Setting the band gap of GaInAsP (Pmm2) by variation of strain along [001] under uniaxial stress

Task: find the strain along [001] under uniaxial stress at which GaInAsP (Pmm2) has a band gap of 0.87 eV (tolerance 0.01 eV). Calculations are run with GLLB-SC in GPAW. The crystal structures had been relaxed beforehand with r2SCAN. No settings other than -3.6, -2.4, -1.2 and 0 % can be run.

The first run is made at 0 %. Result: 0.83 eV. With the first value too low and the first setting already at the edge of the range, all remaining candidates lie on one side. The run at -2.4 % followed, giving 0.94 eV. By a straight line through the two latest results, the target lies at about -0.9 %. The run at -1.2 %, nearest to it, gives 0.89 eV. The search ends without a match. -1.2 % and 0 % are adjacent settings whose results bracket the target of 0.87 eV, yet both fall outside the tolerance. -1.2 % comes closest, at 0.89 eV. Linear interpolation between them gives about -0.8 % for the target.

The runs described above are tabulated below in order of execution.

```
strain (%)	band gap (eV)
0	0.83
-2.4	0.94
-1.2	0.89
```